Screening crystals that contain sulfur by transverse speed of sound

The transverse speed of sound of 9 crystals that contain sulfur is not yet known. One with 2.41 km/s, within 0.05 km/s, is wanted. They are calculated one at a time with SevenNet-l3i5 in SevenNet. Earlier calculations give the volume per atom for each candidate. They are listed below.

```
candidate     structure  volume per atom (Å³)
Cd2HgSe2S         I-4m2                  29.0
Zn6Te4SeS            P3                  27.0
ZnAg2SiS4        Pmn2_1                  21.4
MgPbSeS          P4/mmm                  24.6
Li2TaNbS6           R-3                  19.1
Zn2Hg2TeSe2S        R3m                  27.6
Cd4TeSeS2            Cm                  29.5
K2TaNbS6         P4/mmm                  23.1
HfGeS4           I4_1/a                  19.7
```

The candidates are crystals that contain sulfur. In earlier results for such crystals, a larger volume per atom mostly went with a lower transverse speed of sound. This rule guides the search. The search starts with Zn2Hg2TeSe2S. The result is 1.55 km/s. Since this falls short of the target, the search moves to a smaller volume per atom. HfGeS4 has 19.7 Å³ and gives 2.41 km/s. This is the crystal sought. The search took two runs.